### Control of the band gap of KMoS2 (P-1) through the strain along [100] under uniaxial stress

At which strain along [100] under uniaxial stress does the band gap of KMoS2 (P-1) come to 0.96 eV, within 0.01 eV? We answered this with SCAN calculations in VASP. The crystal structures had been relaxed beforehand with PBEsol. Only -2, -1, 0, +1 and +2 % are available as settings for the runs.

The first run, at +1 %, gives 1.00 eV. The value exceeds the target. A second run at -1 % gives 1.07 eV.

The linear estimate is +2.1 %. The nearest setting we can use is +2 %. It gives 0.96 eV. This lies within the tolerance, which ends the search after three runs.